Calculations with PBEsol in Quantum ESPRESSO are used to search 11 crystals that contain fluorine for one with a refractive index of 1.558, within 0.020. Only one candidate is calculated at a time.

Earlier calculations provide the band gap for every candidate, as given in the following table.

```
candidate         structure  band gap (eV)
KSbF6                 Fm-3m            5.3
NaAsF6                  R-3            5.1
Na3Cl2F              I4/mmm            4.9
RbAlF4               P4/mbm            7.0
CsCdF3     cubic perovskite            3.2
SrIF                 P4/nmm            4.3
AlInF6                  R-3            5.3
BaLiTeF              P4/nmm            2.5
CsKPdF6               F-43m            2.3
SrCdF4               P4/mmm            3.9
Ba3SrF8               Pm-3m            6.5
```

Earlier results for crystals that contain fluorine show that those with a larger band gap mostly have a lower refractive index. This is used to guide the choice of the next candidate.

For SrIF, taken first, the refractive index comes out as 1.911. Since the result exceeds the target, the next candidate should have a larger band gap. Ba3SrF8 is chosen (6.5 eV), and 1.547 is obtained. This result is within the tolerance of the target, so the search among the crystals is complete.